This search looked for the biaxial strain in the (0001) plane that gave Ge3Sn3N8 (R-3m) a mean nearest-neighbour distance of 2.046 Å, within 0.001 Å. The mean nearest-neighbour distance was calculated with PBEsol, using VASP. For this question, the available settings were 0, +0.75, +1.5 and +2.25 %, and each run used one of these values.

A first run was made at 0 %. It gave 2.038 Å. At this point the value was too low. From physics, stretching a crystal usually moves its atoms apart. Following this, +0.75 % was run next and gave 2.047 Å. The result was within the tolerance, and the search ended here after two runs.